## Films with (110) faces with a prescribed density of states near the Fermi level

A density of states near the Fermi level of 0.337 states/eV per atom, within 0.030 states/eV per atom, is sought among 8 films with (110) faces, calculating the candidates one by one with PBE in CP2K. Earlier calculations give the mean nearest-neighbour distance of each candidate, as listed in the table below.

```
candidate      crystal structure                    film  mean nearest-neighbour distance (Å)
Sn(110)                 I4_1/amd                  10.5 Å                                3.030
NiPdSiGe(110)               Pmm2                   9.3 Å                                2.429
ZrTiN2(110)               P4/mmm                   4.5 Å                                2.126
NiSiGe(110)         half-Heusler                   9.8 Å                                2.392
Ti2HgSn(110)                   –  7 Å, Hg at the surface                                2.877
Hf2NiRu(110)             Heusler                   6.8 Å                                2.704
Sc2ZnPt(110)             Heusler                   4.6 Å                                2.673
WSiGe(110)                  I4mm                   9.2 Å                                2.559
```

The choice is guided by earlier results for films with (110) faces, in which the density of states near the Fermi level is mostly higher where the mean nearest-neighbour distance is larger. The search starts with WSiGe(110), which gives 0.609 states/eV per atom. Too high. Moving to a smaller mean nearest-neighbour distance, the next candidate is NiSiGe(110) (2.392 Å), which gives 0.350 states/eV per atom. With this value inside the tolerance, the search is complete after two runs.